To identify which of 15 crystals that contain titanium has a formation energy of −3.071 eV/atom within 0.100 eV/atom, we compute the formation energy of individual candidates sequentially with TPSS in VASP.

Earlier calculations provide the volume per atom for every candidate, as summarised in the following table.

<table>
<tr><th>candidate</th><th>structure</th><th>volume per atom (Å³)</th></tr>
<tr><td>TiMoC</td><td>P3m1</td><td>12.521</td></tr>
<tr><td>TiAl3</td><td>Cu3Au type</td><td>15.472</td></tr>
<tr><td>TiO2</td><td>P4_2/mnm</td><td>10.611</td></tr>
<tr><td>SrTiO3</td><td>R-3c</td><td>12.107</td></tr>
<tr><td>TiAl</td><td>Pmma</td><td>15.886</td></tr>
<tr><td>Ti3RuOs2</td><td>P-3m1</td><td>14.531</td></tr>
<tr><td>TiMoSi</td><td>P3m1</td><td>15.725</td></tr>
<tr><td>Ca2TiPbO6</td><td>P4/mmm</td><td>13.506</td></tr>
<tr><td>TiS</td><td>NiAs type</td><td>14.770</td></tr>
<tr><td>TiTaC2</td><td>P4/mmm</td><td>10.708</td></tr>
<tr><td>TiNbAlC</td><td>P-6m2</td><td>14.188</td></tr>
<tr><td>ZrTiIrMo</td><td>F-43m</td><td>16.415</td></tr>
<tr><td>TiTaN</td><td>P4/nmm</td><td>12.588</td></tr>
<tr><td>TiSn2Pb3O9</td><td>Pm</td><td>13.465</td></tr>
<tr><td>HfTiSiGe</td><td>Pm</td><td>16.468</td></tr>
</table>

The choice of the next candidate is informed by earlier results for crystals that contain titanium, in which the formation energy tends to be higher where the volume per atom is larger.

We begin with TiTaN, for which the formation energy comes out as −0.816 eV/atom.

With the result too high, TiO2 is selected for its smaller volume per atom (10.611 Å³). Its calculated value is −3.046 eV/atom.

With this result, the desired crystal has been found after two runs in total.